The search determines the biaxial strain in the (0001) plane at which the band gap of Na5BrCl4 (R-3m) reaches 4.15 eV to within 0.01 eV, using LDA calculations in CP2K. Values exist only at -2.4, -1.2, 0, +1.2 and +2.4 %, with no intermediate settings.

The search starts at 0 %, with 4.11 eV.
This is too low, and the direction is not yet known, so a second run is made at -1.2 %, giving 4.06 eV.
A linear estimate places the target at about +1.0 %. The run at the nearest setting, +1.2 %, yields 4.13 eV.
A straight line through the last two runs reaches the target at about +1.9 %, and the nearest available setting, +2.4 %, gives 4.15 eV.
The result matches the target of 4.15 eV within the tolerance, so the search ends after four runs.